Calculations with LDA in GPAW 26.7.0 are used to search 12 crystals of four elements for one whose band gap comes to 5.451 eV, allowing a deviation of 0.100 eV, with one candidate calculated at a time. The geometries were not relaxed anew here, but taken from an earlier relaxation with PBEsol. The search can draw on the mean atomic mass, known for every candidate and set out in the table below.

```
candidate           mean atomic mass (u)
LiAgIr2O6 (R3)                      59.5
CsLiTa2O6 (P4/mmm)                  59.8
YSc2InN4 (P2/m)                     43.7
Y3AlGaN5 (Cm)                       43.3
MgTaNbO6 (P4_2nm)                   43.8
Ba2SrP2O8 (R-3m)                    42.5
FeCoPdPt (Pmmm)                    104.1
SrHf2PbO6 (P4/mmm)                  74.8
Lu2YAlO6 (R32)                      56.2
TiCuIrW (P4mm)                     121.9
Ni4Pt3RuSi8 (Pm)                    71.6
Pd2Pt6Si7Ge (Pm)                   103.3
```

Earlier results for crystals of four elements show that those with a higher mean atomic mass mostly have a smaller band gap, and this trend guides the choice of candidates. For the first candidate, Pd2Pt6Si7Ge, the result is 0.000 eV. The result is too low, so a candidate with a lower mean atomic mass is needed, and Ba2SrP2O8, at 42.5 u, gives 5.441 eV. It follows that this is the crystal being looked for, found after two runs.